Calculations with optB88-vdW in SIESTA determine at which pressure the volume per atom of NiPtRu2 (P2/m) reaches 13.2 Å³ within 0.1 Å³. Calculations are available only at 0, 3, 6 and 12 GPa.

The calculation at 0 GPa comes first and gives 13.7 Å³. As pressure lowers the volume per atom and the result so far is too high, the search moves to 3 GPa, giving 13.6 Å³. From a straight line through the last two results, the target lies at about 15.0 GPa. We run at 12 GPa, the nearest setting available, and obtain 13.2 Å³. The result matches the target of 13.2 Å³ within tolerance, and no further runs are needed.